### Searching point defects in crystals that contain germanium for a given maximum gap near the Fermi level

A crystal is sought among 9 point defects in crystals that contain germanium whose maximum gap near the Fermi level lies within 0.1 eV of 4.1 eV. The candidates are calculated in turn with r2SCAN+rVV10, run in the unnamed plane-wave code. For each candidate, the table lists the distance to the site's neighbours obtained in earlier calculations.

```
candidate    crystal structure                      defect  mean distance to neighbours (Å)
GeSnBi4Te8                C2/m  Sb-doped, cell of 28 atoms                           3.0103
ZnAg2GeTe4                 I-4   V-doped, cell of 32 atoms                           2.5824
CuIrGeS4                  Imma  Si-doped, cell of 28 atoms                           2.3329
GeSb4Te7                 P-3m1  Si-doped, cell of 48 atoms                           2.9675
BaGeB2O6                   R-3   S-doped, cell of 40 atoms                           1.8202
Si2Ge3SnN8                  Pm   C-doped, cell of 28 atoms                           1.8891
Ge3N4                   P6_3/m  Cu-doped, cell of 42 atoms                           1.8798
Ag2HgGeTe3S                 Cm  Se-doped, cell of 32 atoms                           2.5143
Ge2As2Te5                P-3m1  Sb-doped, cell of 36 atoms                           3.0247
```

For point defects in crystals that contain germanium, earlier results suggest that a larger distance to the site's neighbours usually comes with a smaller maximum gap near the Fermi level, so the choice follows that trend.

We start with Se-doped Ag2HgGeTe3S, which gives 0.3 eV. Since the value falls short of the target, we turn to a crystal with a smaller distance to the site's neighbours, S-doped BaGeB2O6 (1.8202 Å). Its result is 4.1 eV. The search ends here after two runs: this crystal meets the target.